Biaxial strain in the (111) plane as a means to set the volume per atom of BP (zinc blende)

The question is at which biaxial strain in the (111) plane the volume per atom of BP (zinc blende) reaches 11.56 Å³, within 0.06 Å³. Calculations with GFN1-xTB in tblite 0.8.0 answer it. The calculations cover only the settings -4.5, -3, -1.5 and 0 %.

The first run, at 0 %, gives 11.97 Å³.
So far the value is too high. It is known that stretching a crystal usually gives it more volume. The search therefore moves to −1.5 %, which gives 11.67 Å³.
The direction was right, but the step was too small. A run further on, at −4.5 %, gives 11.09 Å³.
The results at −4.5 % and −1.5 % enclose the target. The next run is at −3 %, which lies between them. It gives 11.37 Å³.
The best available setting is −1.5 %, with 11.67 Å³. It is not within the tolerance of the target, 11.56 Å³. The target falls between the results of the neighbouring settings −3 % and −1.5 %. Interpolating linearly between them gives about −2.0 %.